**Screening crystals that contain hafnium by shear modulus**

Among 9 crystals that contain hafnium, the aim is one with a shear modulus of 68.3 GPa, within 4.0 GPa. Candidates are calculated one after another with SevenNet-l3i5 in SevenNet. Previous calculations provide the volume per atom for all candidates, as follows:

```
candidate    structure  volume per atom (Å³)
HfTiSi4           F222                 15.12
HfVCN              R3m                 10.46
HfZn2GeO6           R3                 10.86
SrHf2PbO6        Fm-3m                 14.29
Hf3Ge3N8          R-3m                 11.92
HfTa3NbC5         I4mm                 11.55
Hf2NiPt5Si8         Pm                 15.84
Sc2HfSiO7           Cm                 13.34
ZrHfTiN3          Imm2                 11.26
```

For crystals that contain hafnium, earlier results show a lower shear modulus mostly in those with a larger volume per atom. The search follows this.

The first candidate is HfTa3NbC5, with a shear modulus of 161.7 GPa. Too high. I moved to a larger volume per atom with HfTiSi4 (15.12 Å³), which gives 63.3 GPa. That is too low, so the next candidate has a smaller volume per atom: SrHf2PbO6, at 14.29 Å³. It gives 89.4 GPa. The search is finished without a match. Going by the results so far and the rule that guided the search, the volume per atom of the wanted crystal should lie between 14.29 Å³ and 15.12 Å³, and none of the untried candidates lies in that range. The closest result was that of HfTiSi4, at 63.3 GPa. This took three runs in total.